### Screening crystals of three elements by density

The task: find, among 14 crystals of three elements, a crystal whose density is 5.355 g/cm³, within 0.200 g/cm³. Each candidate gets its own SevenNet-0 calculation in SevenNet 0.13.0.

For each candidate, the table gives the known mean atomic mass.

```
candidate  structure  mean atomic mass (u)
LuYO3            R32                    62
ZrTaMo          Cmmm                   123
Cu2NF          P-4m2                    40
ZnCoTe2          R3m                    95
LiAuCl2         R-3m                    69
V2Cd2O7         C2/m                    40
SiGe5N8        F-43m                    36
Na2IrO3         C2/m                    48
Rb2Co3S4        Fmmm                    53
HgCdSe2         P3m1                   118
CaSnS2          R-3m                    56
TiGe2O6         C222                    32
Nb2Pb4O9       P-3m1                    77
BaPd2As2      I4/mmm                   100
```

Among crystals of three elements, a higher mean atomic mass mostly goes with a higher density, according to earlier results. This guides our next pick. Our first choice, ZrTaMo, yields 10.894 g/cm³. Too high. A lower mean atomic mass should help, so we try SiGe5N8 (36 u) and get 6.005 g/cm³. We need a lower value, so we choose TiGe2O6, with a lower mean atomic mass of 32 u. Its result is 2.950 g/cm³. With a target of 5.355 g/cm³, the results and the search rule bound the mean atomic mass below by 32 u and above by 36 u. No untried candidate lies within these bounds, so the search stops after three runs without a result. The closest result is that of SiGe5N8, 6.005 g/cm³.